**Matching a wanted formation energy within a set of crystals of space group Amm2**

The target is a formation energy of -2.73 eV/atom, within 0.10 eV/atom, and the candidates are 15 crystals of space group Amm2. Calculations with SevenNet-l3i5 in SevenNet 0.13.0 are run for one of them at a time.

From earlier calculations we already know the mean nearest-neighbour distance of every candidate. They are collected here.

```
candidate     mean nearest-neighbour distance (Å)
KZr2AlO6                                    1.982
Ba2Zr2Se5S                                  2.827
Al10GaInAs12                                2.489
MnCoNi6                                     2.469
Mg14SiSb                                    3.081
Ba3ZrRuSnO9                                 2.221
Ge7Sn                                       2.515
Hf2SnPbO6                                   2.092
Ba2CaZr2HfO9                                2.203
Ba3ZrSnPbO9                                 2.275
SnPbO3                                      2.130
SrTiO3                                      2.063
HfTi2NbSi8                                  2.529
SrHf2PbO6                                   2.155
KScZr2O6                                    2.113
```

For crystals of space group Amm2, earlier results suggest that where the mean nearest-neighbour distance is larger, the formation energy is mostly higher as well. That points us toward the next candidate.

Our first choice is Mg14SiSb. The result is 0.02 eV/atom.

Since the value is too high, we pick a candidate with a smaller mean nearest-neighbour distance. That is MnCoNi6, at 2.469 Å, which yields -0.04 eV/atom.

The result exceeds the target. Next comes KZr2AlO6, with a smaller mean nearest-neighbour distance of 1.982 Å, and it gives -2.79 eV/atom.

With this crystal the target of -2.73 eV/atom is met, and the search ends after three runs.